Finding a crystal with a given density among crystals of space group R-3m

The aim is to find which of 12 crystals of space group R-3m has a density of 8.9 g/cm³, within 0.5 g/cm³. The density is calculated with RPBE in VASP, one candidate at a time. The mean atomic mass is already known for each candidate and is listed in the following table.

```
candidate  mean atomic mass (u)
CaO                       28.04
Sb                       121.76
B                         10.81
P                         30.97
PdPt                     150.75
Bi                       208.98
Pd2Bi2Te                 151.68
Li                         6.94
FeAu                     126.41
Te                       127.60
GaP                       50.35
CuAu                     130.26
```

Among crystals of space group R-3m, a higher mean atomic mass has mostly gone together with a higher density in earlier results, and the search uses this as a guide.

For P, the first candidate, the result is 3.1 g/cm³. To raise the value toward the target, we move to a higher mean atomic mass with Sb, whose mean atomic mass is 121.76 u. Its result is 6.1 g/cm³. Joining the last two results with a straight line points to a mean atomic mass of about 206.50 u. Among those still untried, Bi (208.98 u) is nearest, and its result is 9.0 g/cm³. The result falls within the tolerance, so this crystal is the one sought, found after three runs.